### Required biaxial strain in the (111) plane for a given band gap of BP (zinc blende)

The question is at which biaxial strain in the (111) plane the band gap of BP (zinc blende) reaches 0.80 eV, within 0.03 eV. I answer it with r2SCAN calculations in Quantum ESPRESSO 7.5. Before these calculations, all structures had been relaxed with PBEsol. Runs are available only at -4.5, -3, -1.5 and 0 %.

At 0 % the result is 1.40 eV.
The first run was at the end of the setting range, and its value was too high. With only one direction left, I moved to -1.5 %, which gave 1.28 eV.
Closer, but still short of the target. Going further, to -4.5 %, gives 0.81 eV.
That meets the target within tolerance. I ended the search after three runs.